The biaxial strain in the plane normal to [001] at which the minimum direct gap of K2Se (antifluorite) reaches 2.22 eV within 0.01 eV is sought. It is determined by PBEsol calculations with the unnamed code. The settings available for runs are limited to 0, +1, +1.5 and +2 %.

The calculation at 0 % yields 2.27 eV.

With the end of the range already tried and found too high, the remaining settings all lay on one side. Of these, +1 % was chosen next. It gave 2.22 eV.

The target of 2.22 eV is thus met within the tolerance, and the search is concluded after two runs.